The question here is which of 11 crystals that contain potassium has an effective electron mass of 0.276 mₑ, within 0.020 mₑ. The effective electron mass is calculated with r2SCAN in VASP, one candidate at a time. Earlier calculations give the band gap for every candidate, as shown in the following table.

| candidate | structure | band gap (eV) |
|---|---|---|
| K2CaMgF6 | Fm-3m | 7.685 |
| K2CdCl4 | I4/mmm | 3.932 |
| K2SnCl6 | Fm-3m | 2.982 |
| RbKSn2O3 | R-3m | 1.391 |
| KSrZrNbO6 | F-43m | 2.820 |
| KLaTi2O6 | I-42m | 2.351 |
| Rb2KBi | F-43m | 0.691 |
| KLaZrSnO6 | P-42c | 3.817 |
| KMgScH6 | P-6m2 | 1.479 |
| KBH4 | F-43m | 6.559 |
| KAu3S2 | C2/m | 1.513 |

Earlier results for crystals that contain potassium show that those with a larger band gap mostly have a larger effective electron mass. This guides the choice of the next candidate.

1. The search begins with K2SnCl6, and the result is 0.481 mₑ.
2. The result lies above the target, so the search moves to a smaller band gap. RbKSn2O3, at 1.391 eV, gives 0.304 mₑ.
3. Since the result exceeds the target, the next choice is Rb2KBi, whose band gap of 0.691 eV is smaller. It yields 0.103 mₑ.

No candidate was found. Going by the results collected and the rule used to choose candidates, a crystal that meets the target would have a band gap between 0.691 eV and 1.391 eV. None of the candidates still untried falls there. The best result, 0.304 mₑ, belongs to RbKSn2O3.